## Searching crystals that contain scandium for a target density

Can one of 10 crystals that contain scandium reach a density of 3.9 g/cm³? A match within 0.1 g/cm³ counts. We test candidates one after another with PBE, run in SIESTA. One property is known from the start: the mean atomic mass. The table lists it for every candidate.

| candidate | structure | mean atomic mass (u) |
|---|---|---|
| MgScAg2 | Heusler | 71.3 |
| ScIr3 | Cu3Au type | 155.4 |
| ScAuTeS | R3m | 100.4 |
| YSc2AlO6 | R3 | 30.2 |
| YScF6 | P-3m1 | 31.0 |
| Sc2CdO4 | spinel | 38.0 |
| YScP2O8 | I-4m2 | 27.0 |
| ScAl2In3N6 | Cm | 44.0 |
| ScGaInN3 | Cm | 45.3 |
| Sc4SeS2O3 | C2 | 37.1 |

For crystals that contain scandium, earlier results point one way. When the mean atomic mass is higher, the density is mostly higher too. That helps decide which candidate to try. First up is ScAl2In3N6, with a density of 5.2 g/cm³. Too high. YSc2AlO6 has a lower mean atomic mass, namely 30.2 u, so it comes next. It gives 4.3 g/cm³. That is too high. So the next crystal should have a lower mean atomic mass. We pick YScP2O8, with 27.0 u. It gives 3.9 g/cm³. With 3.9 g/cm³, YScP2O8 is close enough. The search ends here.